### Finding the shear strain between [1-100] and [0001] that gives TaNbMo2P4 (P3m1) a chosen mean nearest-neighbour distance

For TaNbMo2P4 (P3m1), we look for the shear strain between [1-100] and [0001] that gives a mean nearest-neighbour distance of 2.476 Å, to within 0.003 Å. Each run is a PBE calculation in GPAW. We can carry out runs at 0, +1.8, +3.6 and +5.4 % and at no other settings.

Starting at +5.4 %, we find 2.437 Å. Starting at an end of the range gave a value that was too low. That leaves a single direction to search in, and the next choice is +3.6 %. It yields 2.455 Å. The last two points, joined by a straight line, reach the target at about +1.5 %. At +1.8 %, the nearest setting, the result is 2.475 Å. The search is finished, since this value is close enough to 2.476 Å. It took three runs.